Finding the thickness of a film with (0001) faces that gives HfC (P6_3/mmc) a desired minimum direct gap

We ask at which thickness of a film with (0001) faces the minimum direct gap of HfC (P6_3/mmc) reaches 0.91 eV, within 0.03 eV, and answer this with PBE calculations in VASP. Runs are available at 4.6, 7, 9.3 and 11.6 Å and at no other settings.

A first run at 9.3 Å returns 0.50 eV. That falls short of the target. To find out which way the setting should move, we ran a second calculation at 11.6 Å, which gives 0.39 eV. This was a step in the wrong direction. Going to the other side instead, at 7 Å, gives 0.91 eV. The result falls within the tolerance, so this setting is the one we keep.